# The maximum zone-centre phonon frequency without LO shift across crystals of four elements and the search for a target value

We search 12 crystals of four elements for a maximum zone-centre phonon frequency without LO shift of 796.0 cm⁻¹. The tolerance is 20.0 cm⁻¹. Candidates are calculated one at a time with SevenNet-0 in SevenNet.

For each candidate, earlier calculations provide the volume per atom. These values are collected below.

| candidate | volume per atom (Å³) |
|---|---|
| Si4GeSnC4 (R3m) | 13.39 |
| Cd6Te3SeS2 (P31m) | 31.75 |
| Hf2TiSnO8 (P2) | 11.95 |
| TiCu2SnO6 (R3) | 11.31 |
| GeSnSeS3 (Ima2) | 23.45 |
| HfNbPb2O6 (Pmm2) | 14.28 |
| Ba2ZrTaO6 (Fm-3m) | 14.77 |
| Mg4SbI2N (I-4m2) | 24.73 |
| MgZn2Cd3O6 (P3m1) | 14.60 |
| Al5Ni3CuRu (P4mm) | 12.71 |
| SrTi2PbO6 (I-42m) | 12.38 |
| Li2GaBC2 (P-6m2) | 9.69 |

Earlier results on crystals of four elements help here. Where the volume per atom is larger, the maximum zone-centre phonon frequency without LO shift is mostly lower. The next candidate is chosen on this basis. The search begins with TiCu2SnO6, which gives 619.1 cm⁻¹. The last result is too low. So the next candidate has a smaller volume per atom: Li2GaBC2, at 9.69 Å³. It gives 804.7 cm⁻¹. This crystal is the one sought. The search took two runs.